Tuning BP (zinc blende) to a chosen volume per atom by varying the share of B replaced by Al

For BP (zinc blende), we look for the share of B replaced by Al at which the volume per atom comes to 18.5 Å³ within 0.5 Å³. All runs use PET-OMat-S and are done in UPET 0.3.1. Runs can be done at 0, 25, 50, 75 and 100 %, but not at any setting in between or beyond.

A first calculation at 50 % yields 16.0 Å³. The value is below the target, but one run alone cannot tell us which way to move. A second run at 75 % gives 18.3 Å³. That is close enough to the target of 18.5 Å³, so the search ends after two runs.